## Finding the share of Hf replaced by Zr at which HfS2 (R-3m) reached a chosen lattice parameter a

This search looked for the share of Hf replaced by Zr that gave HfS2 (R-3m) a lattice parameter a of 3.6134 Å, within 0.0020 Å. The lattice parameter a was calculated with SevenNet-l3i5+D3(BJ), using SevenNet. Runs were possible only at the settings 0, 25, 50 and 75 %, so the calculations were limited to these values.

A first run was made at 0 %. It gave 3.6067 Å.

The value from the first run was too low, and that run had been made at one end of the range of settings. This left only settings on one side, and of these 25 % was run next, giving 3.6177 Å.

No setting met the tolerance. Neighbouring settings 0 % and 25 % gave results on either side of 3.6134 Å, yet both were too far from it. Of the two, 25 % came closest with 3.6177 Å. Interpolating linearly between them gave an estimate of about 15 %.